# Using the uniaxial strain along x to reach a given pressure for TiB2 (P6/mmm)

At what uniaxial strain along x does the pressure of TiB2 (P6/mmm) reach -8.3 GPa, to within 0.5 GPa? We answer this with calculations using LDA in the unnamed plane-wave code. The set of available settings is limited to -3, -2.5, -2, -1.5, -1, -0.5, +0.5, +1, +1.5, +2, +2.5 and +3 %.

The first calculation is made at -0.5 % and gives 1.5 GPa.

The current value is too high, and stretching a crystal lowers the pressure in it. This points towards +1 %, where the result is -2.9 GPa.

A straight line through the last two runs reaches the target at about +2.84 %. The nearest available setting is +3 %, which gives -8.2 GPa.

That is within the tolerance, so the search finishes after three runs.

For reference, all of the runs are collected in the following table in the order they were made.

| strain (%) | pressure (GPa) |
|---|---|
| -0.5 | 1.5 |
| 1 | -2.9 |
| 3 | -8.2 |